Aim: find the biaxial strain in the (001) plane at which Ba2ScTaO6 (P4/mmm) has a volume per atom of 14.19 Å³ (tolerance 0.05 Å³). Method: PBE, run in VASP. We are restricted to -3.6, -2.4, -1.2 and 0 %. Any other setting cannot be run.

The first calculation, at −2.4 %, comes out at 13.87 Å³.

−1.2 % next, because the value is too low and stretching a crystal usually gives it more volume. Result: 14.09 Å³.

The change was in the right direction but too small. Continued to 0 %, which gives 14.32 Å³.

Result: no setting found. −1.2 % and 0 % bracket the target of 14.19 Å³ but both miss it by more than the tolerance, and no setting lies between them. Best is −1.2 % (14.09 Å³). Linear estimate for the target: about −0.7 %.